### Finding the pressure at which Fe2PO5 (I4_1/amd) reaches a target volume per atom

The aim is to find the pressure at which Fe2PO5 (I4_1/amd) has a volume per atom of 10.9 Å³, to within 0.1 Å³. I use SevenNet-l3i5 in SevenNet. The settings I can compute are limited to 0, 2.5, 5 and 10 GPa.

My first run is at 0 GPa. It gives 11.6 Å³.

So far the result is too high. Because pressure lowers the volume per atom, the next run used 5 GPa. It gives 11.2 Å³.

From a straight line through the last two points, the target lies at roughly 8.7 GPa. I use 10 GPa and get 10.9 Å³.

That is within the tolerance, so the search ends here.